# Looking through crystals that contain chlorine for a given minimum direct gap

So here's the problem: of 8 crystals that contain chlorine, which one has a minimum direct gap of 6.3 eV, to within 0.2 eV? We'll compute the minimum direct gap one candidate at a time, with WC in Elk 10.4.9. One thing to keep in mind: the structures were relaxed beforehand with a different method, PBEsol. The mean atomic mass of every candidate is known in advance, so here it is.

| candidate | mean atomic mass (u) |
|---|---|
| NaCl (rock salt) | 29.2 |
| RbCl (rock salt) | 60.5 |
| Ba2PCl (R-3m) | 85.3 |
| CsCl (rock salt) | 84.2 |
| LiCl (rock salt) | 21.2 |
| LaSc2S4Cl (P4/mmm) | 49.1 |
| Ba2AsCl (R-3m) | 96.3 |
| KCl (rock salt) | 37.3 |

We can lean on what is known for crystals that contain chlorine. There, those with a higher mean atomic mass have mostly shown a smaller minimum direct gap, and this guides the choice.

So we try CsCl first, and the minimum direct gap is 5.1 eV.

We're under the target, so the next candidate should have a lower mean atomic mass. RbCl has 60.5 u, and it comes out at 5.0 eV.

Against what the rule of thumb suggests, RbCl takes us further from the target, which shows the mean atomic mass isn't the whole story. We're under the target, so the next candidate should have a lower mean atomic mass. LaSc2S4Cl has 49.1 u, and it comes out at 0.7 eV.

The rule of thumb doesn't hold for LaSc2S4Cl: the result got further from the target, so other things matter besides the mean atomic mass. We're under the target, so the next candidate should have a lower mean atomic mass. LiCl has 21.2 u, and it comes out at 6.3 eV.

That meets the target of 6.3 eV within the tolerance, so this crystal is the answer. The search took four runs.